The share of Pb replaced by Al at which the density of Pb (fcc) equals 5.57 g/cm³ within 0.40 g/cm³ is sought. Calculations are carried out with PBEsol in VASP. Only the settings 0, 25, 50, 75 and 100 % are available for runs.

A first calculation at 25 % yields 9.76 g/cm³.

This value is above the target. Since the direction of the required change cannot be inferred from a single run, a second run is made at 75 %, which gives 5.78 g/cm³.

The target is thereby met within the tolerance, so no further runs are made.